Which of 13 films with (001) faces has an ionisation energy of 4.629 eV, within 0.100 eV? We calculate the ionisation energy one candidate at a time with r2SCAN in VASP 6.6.1.

Earlier calculations provide the band gap of each candidate, listed below.

\begin{tabular}{lrrr}
\hline
candidate & crystal structure & film & band gap (eV) \\
\hline
RuTe2(001) & Pa-3 & 9.6 Å & 0.632 \\
MgS(001) & rock salt & 15.5 Å & 3.458 \\
BaCeO3(001) & Pnma & 9.3 Å & 2.184 \\
CdCl2(001) & Pnnm & 7.8 Å & 3.483 \\
BiPO4(001) & Cmcm & 10.8 Å & 4.393 \\
CdO(001) & rock salt & 18.8 Å & 0.149 \\
Na3SbS4(001) & I-43m & 10.7 Å & 2.563 \\
ZnSb(001) & Pbca & 4.0 Å & 1.008 \\
YVO4(001) & I4\_1/a & 8.3 Å & 3.083 \\
AgCl(001) & rock salt & 5.4 Å & 1.876 \\
PbSe(001) & rock salt & 12.4 Å & 1.377 \\
MgZnO2(001) & – & 8 Å, Zn at the surface & 1.930 \\
SiGe(001) & C2/c & 9.6 Å, H-capped & 0.667 \\
\hline
\end{tabular}

Among films with (001) faces, a larger band gap mostly goes with a higher ionisation energy, according to earlier results. The search uses this to pick candidates. The search begins with MgZnO2(001). Its ionisation energy is 5.002 eV. To bring the value down, we take PbSe(001), a crystal with a smaller band gap of 1.377 eV. The result is 4.633 eV. This crystal meets the criterion, and the search closes.